# Effect of biaxial strain in the (0001) plane on the mean nearest-neighbour distance of Ga5InSbAs5 (P3m1)

Goal: find the biaxial strain in the (0001) plane at which Ga5InSbAs5 (P3m1) has a mean nearest-neighbour distance of 2.4872 Å, within 0.0020 Å. We use r2SCAN calculations in VASP. The data set covers -2.4, -1.2, 0, +1.2 and +2.4 % and no other settings.

The first run, at +2.4 %, gives 2.5051 Å. Because stretching a crystal usually moves its atoms apart, a value that is too high calls for a move to 0 %. The run with 0 % gives 2.4883 Å. This matches the target of 2.4872 Å within the tolerance. The search stops after two runs.